The question is which of 10 crystals that contain indium has a formation energy of −1.514 eV/atom, to within 0.090 eV/atom. Candidates are calculated one after the other with r2SCAN in the unnamed plane-wave code. The starting point is the volume per atom of each candidate, taken from earlier calculations. The table lists them.

```
candidate            structure  volume per atom (Å³)
YSc2In2N5                 R-3m                  12.5
InB2SbP2                  P3m1                  18.3
Zn2AlGaIn2O8               R3m                  11.4
ScInSe2                    R3m                  25.6
AlInO3                     R3c                  10.2
InWO3         cubic perovskite                  12.6
Al2In3P5                   R3m                  23.6
In5Fe6Pb                  Immm                  18.8
AlGaIn2P4                  R3m                  23.0
In3Sn                     Cmmm                  26.6
```

Earlier results for crystals that contain indium show that a larger volume per atom mostly goes with a higher formation energy. This trend guides the choice of candidates.

The search starts with AlInO3, which gives −2.520 eV/atom.

This result is too low. A crystal with a larger volume per atom is taken next. This is InB2SbP2, with a volume per atom of 18.3 Å³, and it gives 0.166 eV/atom.

The last two results define a straight line that meets the target at a volume per atom near 13.2 Å³. The candidate InWO3, with 12.6 Å³, comes closest. The calculation gives −1.669 eV/atom.

The search ends without a match. The results so far and the rule that guided the search put the volume per atom of the wanted crystal between 12.6 Å³ and 18.3 Å³. None of the untried candidates falls in that range. The closest result was that of InWO3, at −1.669 eV/atom.